The effective electron mass of crystals that contain indium: a screening for a specified value

This search aims to identify, among 11 crystals that contain indium, one whose effective electron mass equals 0.292 mₑ within 0.010 mₑ. The effective electron mass of each candidate is computed individually with PBE in CP2K. Prior to these calculations, the structures had been relaxed with PBEsol.

The table below lists the minimum direct gap of each candidate, as obtained in earlier calculations.

| candidate | minimum direct gap (eV) |
|---|---|
| AlGaInSb3 (Cm) | 0.347 |
| ScAl4InN6 (Cm) | 2.705 |
| YScIn2N4 (P2/m) | 2.155 |
| Al2Ga5InN8 (I-4m2) | 1.796 |
| ScGaInN3 (P3m1) | 1.796 |
| Al4InSb2As3 (R3m) | 0.458 |
| Al4GaInAs6 (P3m1) | 0.675 |
| AlInS3 (R3c) | 1.735 |
| AlGa2In3N6 (P3m1) | 0.505 |
| Sc3In2N5 (C2/m) | 1.509 |
| AlGa2InO6 (P-3m1) | 2.256 |

Among crystals that contain indium, earlier results indicate that a larger minimum direct gap mostly goes with a larger effective electron mass. The search uses this as a guide.

The first candidate is Al2Ga5InN8, with a calculated effective electron mass of 0.190 mₑ. This is below the target, so a crystal with a larger minimum direct gap is taken next. The choice is AlGa2InO6, whose minimum direct gap is 2.256 eV, and it gives 0.245 mₑ. Joining the last two results by a straight line places the target near a minimum direct gap of 2.649 eV. Among the candidates left, ScAl4InN6 (2.705 eV) is the closest, and its calculation yields 0.297 mₑ. This satisfies the tolerance, so the crystal is the one sought. The search required three runs in total.